Which of these 9 crystals that contain nitrogen has a minimum direct gap of 1.43 eV, within 0.06 eV? To find out, I calculate the minimum direct gap for one candidate at a time with r2SCAN0 in the unnamed plane-wave code. I should mention that the geometries were relaxed with PBEsol before these calculations were done.

Below, each candidate is listed with its mean atomic mass, which was known beforehand.

| candidate | mean atomic mass (u) |
|---|---|
| Sc3InN4 (Pmmm) | 38 |
| Sr6GeSN2 (P4/mmm) | 66 |
| Ga3In2N5 (R3m) | 51 |
| ZrSi3Ge2N8 (Pm) | 31 |
| YSc3Ga2N6 (P3m1) | 37 |
| YGa2In3N6 (P3m1) | 55 |
| Sc3AlN4 (Pmmm) | 27 |
| Sr6CSN2 (P4/mmm) | 60 |
| Sr6SiSN2 (P4/mmm) | 61 |

Earlier results for crystals that contain nitrogen show that those with a higher mean atomic mass mostly have a smaller minimum direct gap, so I used that to guide the choice. First came YGa2In3N6. Its minimum direct gap came out at 3.00 eV. The value is too high, so the next choice was Sr6GeSN2, whose mean atomic mass is higher at 66 u. It came out at 1.45 eV. That matches the target of 1.43 eV within the tolerance, so this is the crystal I was looking for. It took two runs to find it.